### Finding the biaxial strain in the (010) plane that gives AlGaSbP (Pmm2) a chosen strain normal to the plane

We want to find the biaxial strain in the (010) plane at which AlGaSbP (Pmm2) has a strain normal to the plane of 1.366 %, with a tolerance of 0.100 %. To do this, we run PBEsol calculations in VASP 6.6.1 at several settings. Keep in mind that the search is limited to the settings -2, -1, +1 and +2 %, because runs can only be carried out at these.

At -1 %, the starting point, the calculation yields 0.618 %. The result so far is too low. Since a crystal that is stretched in a plane usually gets thinner across it, the next setting should lie on the side that corrects this, so we ran -2 %, which gave 1.299 %. The result at -2 %, 1.299 %, is within the tolerance, so we stop here.